Searching crystals of space group P-4m2 for a given transverse speed of sound

The runs below search 11 crystals of space group P-4m2 for one whose transverse speed of sound is 3.11 km/s, allowing 0.07 km/s either way. Each run covers one candidate and uses PBEsol in VASP 6.6.1. The following table collects the volume per atom of the candidates, as found in earlier calculations.

```
candidate    volume per atom (Å³)
YScNi2Bi2                    20.7
ScAl2Ga3N6                   11.5
Al4As3P                      22.3
MgZnCd2Te4                   32.4
YAlN2                        13.9
GePb2C                       24.7
GaBSb2                       22.8
In4SbAsP2                    28.3
Ga2AsN                       16.4
Ge2SnPb                      30.0
Al3CuAs2Te2                  24.9
```

Within crystals of space group P-4m2, previous results show an opposite trend between the two properties: as the volume per atom increases, the transverse speed of sound mostly decreases. The next candidate is chosen with this in mind.

1. The search begins with ScAl2Ga3N6, which gives 4.08 km/s.
2. Too high, so the next choice is YScNi2Bi2, whose volume per atom is larger (20.7 Å³). The result is 2.52 km/s.
3. Drawing a straight line through the last two points gives a volume per atom of roughly 17.2 Å³ for the target, and the nearest remaining candidate, Ga2AsN (16.4 Å³), yields 2.93 km/s.
4. By a linear estimate from the last two results, the target corresponds to a volume per atom near 14.5 Å³. The closest remaining candidate is YAlN2 (13.9 Å³), which yields 2.97 km/s.

This search did not find a matching crystal in four runs. Its results, read together with the search rule, place the wanted volume per atom between 11.5 Å³ and 13.9 Å³. No untried candidate has a volume per atom within those bounds. The closest value obtained was 2.97 km/s, for YAlN2.